Search over strain along [1-100] under uniaxial stress for a chosen volume per atom of SiC (R3m)

Which strain along [1-100] under uniaxial stress gives SiC (R3m) a volume per atom of 10.680 Å³, within 0.020 Å³? Each run is a MACE-MPA-0 calculation in MACE. The available settings are -3, -1.5, 0, +1.5 and +3 %, and no runs can be made at other values.

First run at −1.5 %: 10.476 Å³. Current value: too low. It is known that stretching a crystal usually gives it more volume. This points to +1.5 % as the next setting, and it gives 10.677 Å³. That is near enough to 10.680 Å³, so the search ends after two runs.